This section finds the pressure that gives AlIn2SbAs2 (P3m1) a volume per atom of 25.87 Å³. The tolerance is 0.10 Å³. PBEsol calculations in VASP are used. The available settings are 0, 2, 4 and 6 GPa. No other settings can be run.

The search begins at 0 GPa, which gives 28.40 Å³.

The value so far is too high. Since pressure lowers the volume per atom, the next setting is 4 GPa. It gives 26.63 Å³.

From a straight line through the last two points, the target lies at about 5.7 GPa. The run at 6 GPa gives 25.93 Å³.

That is close enough to 25.87 Å³. No further runs are needed.